### Finding the pressure that sets the lattice parameter a of CsGaSeO (Pmm2)

Here the pressure is varied until the lattice parameter a of CsGaSeO (Pmm2) lies within 0.01 Å of 3.39 Å. Every run uses PBEsol and the program VASP. The settings at which a run can be made are 0, 1, 2 and 4 GPa, and none besides.

We begin at 0 GPa and obtain 3.41 Å. Our value is too high at this stage. Since pressure usually shortens the lattice parameters, the next setting to try is 2 GPa, and it gives 3.36 Å. From a linear estimate, about 0.8 GPa should hit the target. The closest available setting is 1 GPa, and its result is 3.39 Å. We are within the tolerance, so the search is complete.